The pressure at which Al2AsP (R3m) attains a given band gap

A search was made for the pressure at which the band gap of Al2AsP (R3m) equals 1.923 eV to within 0.006 eV, using G0W0@PBE as implemented in VASP. The underlying structures are those obtained from an earlier relaxation with PBEsol. Calculations are available only at 0, 1.5, 3 and 6 GPa, so the search is confined to these settings.

A first run at 0 GPa produces 2.052 eV. With the first run placed at one end of the range of settings and its result too high, the remaining candidates all lay on one side, and the following run, at 1.5 GPa, gave 2.020 eV. A straight line through the last two results reaches the target at about 6.0 GPa. The nearest available setting is 6 GPa, which gives 1.926 eV. This lies within the tolerance, and the search ended there.